**Finding the pressure that gives Sc2TaNbN4 (P3m1) a target density**

To find the pressure that brings the density of Sc2TaNbN4 (P3m1) to 8.057 g/cm³ (within 0.020 g/cm³), I ran a series of PET-MAD-S 1.6 calculations in UPET 0.3.1. The only settings I can do runs at are 0, 2.5, 5, 7.5 and 10 GPa.

My first run was at 2.5 GPa, which gives 8.129 g/cm³. At this point the value is too high. Since pressure raises the density, I moved to 0 GPa, which gave 8.046 g/cm³. So 0 GPa does it, with 8.046 g/cm³, close enough to 8.057 g/cm³. It took two runs. Between the runs, an interpolation puts exactly 8.057 g/cm³ at about 0.33 GPa.